Which of 13 crystals that contain tantalum has a Debye temperature of 269.3 K, within 10.0 K? To answer this, the Debye temperature is computed for each candidate in turn, with PET-MAD-S 1.6 in UPET 0.3.1.

For each candidate, the volume per atom has been determined in earlier calculations:

| candidate | structure | volume per atom (Å³) |
|---|---|---|
| Ti3TaSi4 | Pm | 14.8 |
| Ta3Mo | Fm-3m | 17.4 |
| Ta2S5 | I4/mmm | 33.8 |
| Ta2NbN3 | P-6m2 | 10.8 |
| TaWMo2 | P2/m | 16.3 |
| TaNbP4 | Cm | 16.0 |
| TaNbVN3 | P-6 | 10.8 |
| Ta7Ir | Pm-3 | 17.5 |
| TaSi | I4_1md | 16.9 |
| TaP | I4_1md | 15.7 |
| Ta7Nb | Im-3m | 18.2 |
| TaW3 | P2/m | 16.4 |
| TiTaVSi6 | P2 | 13.5 |

Earlier results for crystals that contain tantalum show that a larger volume per atom mostly goes with a lower Debye temperature. This tendency guided the choice of candidates.

Starting with TaNbVN3, the calculated value is 612.5 K. The result lies above the target, so Ta7Nb, whose volume per atom is larger at 18.2 Å³, is calculated next. It yields 182.9 K. By a straight line through the last two points, the target corresponds to a volume per atom of about 16.7 Å³. TaSi, with 16.9 Å³, is the closest of the remaining crystals and gives 400.4 K. The value exceeds the target. The next candidate therefore has a larger volume per atom: Ta7Ir, at 17.5 Å³, which gives 270.4 K. As the result lies within the tolerance, the search ended with this crystal.